Finding the strain along [100] under uniaxial stress that gives NbWMo2 (Cmm2) its wanted mean nearest-neighbour distance

This search asks at which strain along [100] under uniaxial stress NbWMo2 (Cmm2) reaches a mean nearest-neighbour distance of 2.748 Å, within 0.001 Å. UPET with PET-OMat-S supplies the values. The available runs use -3, -1.5, 0, +1.5 and +3 %, and nothing lies in between.

At 0 %, the first calculation yields 2.734 Å.

The current result is too low. Since stretching a crystal usually moves its atoms apart, the next run moves to +1.5 %, which gives 2.741 Å.

A linear estimate gives about +3.0 %. Since +3 % is the nearest available setting, we run it and get 2.748 Å.

This meets the target of 2.748 Å within the tolerance, after three runs in total.